**Finding the pressure that gives SiGeO4 (P2_12_12) its desired minimum direct gap**

Calculations with revPBE+D3(BJ), performed in VASP 6.6.1, are used to locate the pressure at which SiGeO4 (P2_12_12) has a minimum direct gap of 3.037 eV, within 0.020 eV. Before these calculations, the structures were relaxed with a different method, PBE. Within this study, a crystal can be computed at 0, 2, 4 and 8 GPa only.

A first calculation at 8 GPa yields 3.330 eV.

Since the first run already used an extreme setting and its result came out too high, there was no choice about the direction of the next step. That step was 2 GPa, with a result of 3.031 eV. The result falls within the tolerance, which concludes the search.